**Reaching a target mean nearest-neighbour distance in WMoTe2S2 (P-6m2) by adjusting the pressure**

Which pressure gives WMoTe2S2 (P-6m2) a mean nearest-neighbour distance of 2.5645 Å, within 0.0020 Å? Calculations with MACE-MPA-0+D3(BJ), carried out in MACE, settle this. The accessible settings are limited to 0, 2, 4 and 6 GPa.

The initial run is made at 2 GPa and gives 2.5596 Å. So far the value is too low. The relevant fact is that pressure usually brings the atoms closer together. Accordingly, 0 GPa is tried next. Its result is 2.5691 Å. The neighbouring settings 0 GPa and 2 GPa bracket the target of 2.5645 Å. Neither result lies within the tolerance. The closer of the two is 0 GPa, with 2.5691 Å. A straight line between the two results reaches the target at about 1.0 GPa.